# Picking a crystal from crystals of space group Imm2 to match a set mean nearest-neighbour distance

The task is to pick from 9 crystals of space group Imm2 one whose mean nearest-neighbour distance is 2.019 Å, to within 0.030 Å. I run r2SCAN calculations in GPAW 26.7.0 for one candidate after another. Below is the mean atomic mass of every candidate, known before the search.

```json
[
  {"candidate": "SiGe9", "mean atomic mass (u)": 68.18},
  {"candidate": "Al2GaAs3", "mean atomic mass (u)": 58.08},
  {"candidate": "HfTiSn2O8", "mean atomic mass (u)": 49.31},
  {"candidate": "Al2GaBi3", "mean atomic mass (u)": 125.10},
  {"candidate": "Al2GaSb3", "mean atomic mass (u)": 81.49},
  {"candidate": "AlGa4As5", "mean atomic mass (u)": 68.05},
  {"candidate": "GaIn4Sb5", "mean atomic mass (u)": 113.78},
  {"candidate": "Ge3C2", "mean atomic mass (u)": 48.38},
  {"candidate": "AlIn2P2N", "mean atomic mass (u)": 55.43}
]
```

In earlier results for crystals of space group Imm2, the mean nearest-neighbour distance is mostly larger when the mean atomic mass is higher. This tells me which candidate to try. For SiGe9, my first candidate, I obtain 2.437 Å. The result is above the target. Next I try Ge3C2, whose mean atomic mass is lower (48.38 u), and obtain 2.034 Å. This is the crystal I was looking for, found after two runs.